The goal was to find, among 8 crystals of space group I-4, a crystal with a minimum direct gap of 0.829 eV, give or take 0.080 eV. Candidates were calculated one by one with LDA in ABINIT. The structures used here had first been relaxed with PBEsol.

Each candidate's mean atomic mass was already available and is listed below.

| candidate | mean atomic mass (u) |
|---|---|
| LiGeBO4 | 22.1 |
| AlGa4As5 | 68.0 |
| ZnIn2Se4 | 87.3 |
| Al2GaInN4 | 36.8 |
| Si9Ge | 32.5 |
| ZnAl2Se4 | 62.2 |
| LiZnPS4 | 33.1 |
| ZnGa2Se4 | 74.4 |

Earlier results for crystals of space group I-4 showed that those with a higher mean atomic mass mostly had a smaller minimum direct gap, and this guided the choice.

Si9Ge was calculated first. Its minimum direct gap came to 1.141 eV. With the result too high, the next pick was Al2GaInN4, whose mean atomic mass was higher at 36.8 u. It gave 2.132 eV. Contrary to the rule of thumb, Al2GaInN4 took the value further from the target. The mean atomic mass alone did not decide the outcome, and the search continued. With the result too high, the next pick was ZnAl2Se4, whose mean atomic mass was higher at 62.2 u. It gave 2.067 eV. That was too high, so the next candidate had a higher mean atomic mass: ZnIn2Se4, with 87.3 u. It gave 0.803 eV. The match was close enough to 0.829 eV, and the search among the crystals ended with this one.